The target is a band gap of 1.28 eV, within 0.07 eV, and the candidates are 11 crystals that contain gallium. Calculations with vdW-DF in SIESTA 5.4.2 are run for one candidate after another. Before these calculations, the structures had been relaxed with a different method, PBE.

Each candidate's mean atomic mass is already known. The table below lists these values.

\begin{tabular}{lrr}
\hline
candidate & structure & mean atomic mass (u) \\
\hline
AlGaO3 & C2/m & 29 \\
GaInO3 & R-3c & 47 \\
GaN & zinc blende & 42 \\
Ga2AsP & Cm & 61 \\
GaPt & P2\_13 & 132 \\
Ga3Pd7 & C2/m & 95 \\
AgGaS2 & I-42d & 60 \\
TaGaSe4 & Cmmm & 94 \\
Ga2In3As4P & R3m & 81 \\
Al2Ga2Ni7 & P-6m2 & 55 \\
Al5Ga2AsN8 & P-42m & 29 \\
\hline
\end{tabular}

Earlier results for crystals that contain gallium show that those with a higher mean atomic mass mostly have a smaller band gap. The next candidate is chosen with this in mind.

The first calculation is for Ga2In3As4P. Its band gap comes out as 0.00 eV. To bring the value up, the next candidate should have a lower mean atomic mass. The choice is GaN, at 42 u, which gives 1.76 eV. By a straight line through the two latest results, the target lies near a mean atomic mass of 53 u. So next is Al2Ga2Ni7, at 55 u: 0.00 eV. The last two results, joined by a straight line, meet the target at a mean atomic mass of about 46 u. Of the remaining crystals, GaInO3 (47 u) is closest. It gives 1.28 eV. This value matches 1.28 eV within the tolerance, so this crystal is the one that was looked for.